To find the biaxial strain in the (001) plane at which CuO2 (Fd-3m) has a density of 4.57 g/cm³ (within 0.01 g/cm³), I did a series of SevenNet-l3i5 runs with SevenNet. The calculations can only be run at -2, -1, 0, +1 and +2 %.

Starting at 0 %, I obtained 4.55 g/cm³.

Because stretching a crystal usually lowers its density, a value that is too low tells you which side of the range to search. I therefore went to -1 % and got 4.57 g/cm³.

That falls within the tolerance, so no further runs were needed.